The minimum direct gap of 16 crystals that contain oxygen is calculated one candidate at a time, with PW91 in VASP 6.6.1, until one reaches 4.77 eV within 0.20 eV.

For each candidate, the formation energy from earlier calculations is:

```
candidate                  formation energy (eV/atom)
MgAl2O4 (spinel)                               −3.103
Sr2ScNbO6 (P4/mmm)                             −3.119
MoTe2O9 (Cmmm)                                 −1.208
BaTiO3 (P4mm)                                  −3.208
LaLuYScO6 (R3)                                 −3.548
LaLu2YO6 (P4/mmm)                              −3.159
Ba2TiSiO6 (Fm-3m)                              −2.952
HfO2 (P4_2/nmc)                                −3.612
LaTaO4 (P-4m2)                                 −3.011
LiTaNbHO6 (R3)                                 −2.329
ZrSiO4 (Cmmm)                                  −2.918
HfO2 (Pca2_1)                                  −3.639
BaTiO3 (cubic perovskite)                      −3.200
Ba2ScNbO6 (P4/mmm)                             −3.108
BaGeCO (P3m1)                                  −0.609
LaYO3 (P3m1)                                   −3.561
```

The choice is guided by earlier results for crystals that contain oxygen: a higher formation energy usually comes with a smaller minimum direct gap. Starting with ZrSiO4 gives a minimum direct gap of 1.41 eV. The value falls short of the target, so the next candidate has a lower formation energy. HfO2 (P4_2/nmc), at −3.612 eV/atom, gives 4.74 eV. This is within the tolerance, and the search stops at this crystal after two runs.